I search 12 films that contain zinc for an electron affinity of 2.985 eV ± 0.040 eV, calculating one candidate after another with PBE+D3(BJ) in SIESTA. Before these calculations, all structures were relaxed with PBE.

I start from the band gaps of the candidates, which earlier calculations provide:

| candidate | crystal structure | film | band gap (eV) |
|---|---|---|---|
| MgZnO2(100) | Pmn2_1 | 8.3 Å | 2.25 |
| Mg2ZnTe2S(11-20) | P3m1 | 6.5 Å | 2.19 |
| Mg2ZnCdO4(11-20) | R3m | 4.7 Å | 1.15 |
| MgZnSe2(10-10) | P6_3mc | 7.2 Å | 1.98 |
| ZnCd2Te3(100) | I-4m2 | 6.8 Å | 1.67 |
| ZnCdTe2(11-20) | P3m1 | 9.0 Å | 1.95 |
| Zn3CdS4(11-20) | P3m1 | 3.9 Å | 3.08 |
| ZnS(11-20) | R3m | 5.8 Å | 3.03 |
| ZnSiN2(010) | Pna2_1 | 15.8 Å | 2.67 |
| Zn2SeS(11-20) | P3m1 | 3.9 Å | 3.37 |
| Zn4CdTeS4(11-20) | R3m | 6.0 Å | 2.12 |
| Mg3ZnO4(110) | P4/mmm | 4.3 Å | 2.54 |

I rely on a trend from earlier results for films that contain zinc: those whose band gap is larger mostly have an electron affinity that is smaller.

The first candidate is Zn2SeS(11-20), and its electron affinity comes out as 2.890 eV.

That is too low, so I turn to a crystal with a smaller band gap: ZnS(11-20), at 3.03 eV. It gives 2.990 eV.

This crystal fits the requirement. Search complete.